The aim is to find, among 12 crystals that contain strontium, a crystal whose minimum direct gap equals 4.048 eV to within 0.080 eV. Candidates are evaluated successively by PBE+U calculations with SIESTA. The geometries used here were obtained from an earlier relaxation with PBEsol.

For every candidate, the mean atomic mass is available beforehand and is summarized in the table.

| candidate | mean atomic mass (u) |
|---|---|
| BaSrZr2O6 (Imm2) | 50.34 |
| BaSrTi2O6 (Imm2) | 41.67 |
| SrTi2PbO6 (Fm-3m) | 48.65 |
| SrTiO3 (P4mm) | 36.70 |
| Sr2HfGeO6 (Fm-3m) | 52.24 |
| Sr2ZrGeO6 (Fm-3m) | 43.51 |
| BaSrZr2O6 (Amm2) | 50.34 |
| SrCaTi2O6 (P4/mmm) | 31.94 |
| SrTiO3 (cubic perovskite) | 36.70 |
| Sr2ZrTiO6 (Amm2) | 41.03 |
| SrCaHf2O6 (P4/mmm) | 58.07 |
| Sr2ZrTiO6 (I4/m) | 41.03 |

Among crystals that contain strontium, previous calculations indicate that a higher mean atomic mass generally accompanies a larger minimum direct gap, and the selection is made accordingly. The search starts with SrTi2PbO6, which gives 2.335 eV. This result is too low, so a crystal with a higher mean atomic mass is chosen next: SrCaHf2O6, with a mean atomic mass of 58.07 u. It gives 4.015 eV. With this result, the desired crystal has been found after two runs in total.